Target for VMoS4 (single layer): a mean nearest-neighbour distance of 2.3478 Å, within 0.0006 Å. I change the strain along the line at right angles to a shortest lattice vector under uniaxial stress and calculate each setting with PBEsol in Quantum ESPRESSO. My runs have to be done at one of -1, 0, +1 and +2 %.

At +1 % the result is 2.3464 Å.
So far the result is too low. I know that stretching a crystal usually moves its atoms apart, so the next setting to try was +2 %. It gave 2.3494 Å.
No setting hits the target. +1 % and +2 % are neighbours, and 2.3478 Å lies between their results, but neither is within tolerance. The closest is +1 % with 2.3464 Å. A straight line between the two reaches 2.3478 Å at about +1.5 %.